Finding a crystal with a target shear modulus among crystals with the half-Heusler structure

The task is to find a shear modulus of 80.73 GPa, within 3.00 GPa, among 9 crystals with the half-Heusler structure. Candidates are calculated one at a time using PBEsol in GPAW. Earlier calculations give the formation energy of each candidate:

| candidate | formation energy (eV/atom) |
|---|---|
| VFeBi | 0.129 |
| HfNiSi | -0.845 |
| ZnCuAs | 0.025 |
| AlCoCu | 0.243 |
| LiHgAs | -0.352 |
| VNiSi | -0.362 |
| LiMgSn | -0.121 |
| HfNiSn | -0.697 |
| AlCuAg | 0.098 |

For crystals with the half-Heusler structure, earlier results link a higher formation energy to a lower shear modulus in most cases. Candidates are picked with this in mind. The calculation for AlCoCu, the first candidate, yields a shear modulus of 11.28 GPa. Since the value is below the target, we turn to VNiSi, with a lower formation energy of -0.362 eV/atom. It returns 80.11 GPa. With this, the crystal that was looked for is found.